To find the pressure at which MgZnO2 (R3m) has a band gap of 1.425 eV (within 0.005 eV), I ran PBEsol calculations in VASP. Runs are restricted to the following settings: 0, 2, 4, 6 and 8 GPa.

Starting at 0 GPa, the result is 1.398 eV. The first result, taken at the outermost setting, was under the target. The search can only move one way from there, so 4 GPa followed, giving 1.454 eV. A linear estimate from the last two points puts the target near 1.9 GPa. The closest setting that can be run is 2 GPa, and it gives 1.427 eV. That is within the tolerance, so the search stops here.